Calculations with PBEsol in VASP serve to determine the biaxial strain in its plane at which HfBrN (single layer) reaches an ionisation energy of 6.33 eV, within 0.01 eV. The accessible settings are limited to 0, +1, +2 and +3 %, and no intermediate values can be run.

The search starts at 0 %, which gives 6.10 eV.

Because the opening run used the extreme setting and fell short of the target, the remaining options all lie on one side of it. Next in line is +1 %, with a result of 6.18 eV.

The last two runs, joined by a straight line, put the target near +2.9 %. +3 % is the closest available setting and gives 6.33 eV.

That result lies within the tolerance, so the search stops here after three runs.